Among 11 crystals with the fcc structure, one with a linear thermal expansion coefficient at 300 K of 8.5 ×10⁻⁶/K, within 0.4 ×10⁻⁶/K, is sought. Calculations use PET-OMAD-S in UPET, one candidate per run.

The candidates and their shear moduli, from earlier calculations:

| candidate | shear modulus (GPa) |
|---|---|
| Pt | 39 |
| Re | 147 |
| Ag | 40 |
| Tc | 98 |
| Ru | 205 |
| Sr | 6 |
| Al | 37 |
| Rh | 178 |
| Y | 23 |
| Fe | 198 |
| Cu | 52 |

In earlier results for crystals with the fcc structure, the shear modulus and the linear thermal expansion coefficient at 300 K mostly move in opposite directions. A candidate with a higher shear modulus is therefore expected to have a smaller linear thermal expansion coefficient at 300 K. Ag is calculated first and gives 17.0 ×10⁻⁶/K. The result is above target. Next is Re, with a higher shear modulus of 147 GPa, giving 8.2 ×10⁻⁶/K. This is close enough to 8.5 ×10⁻⁶/K. The crystal sought has been found after two runs.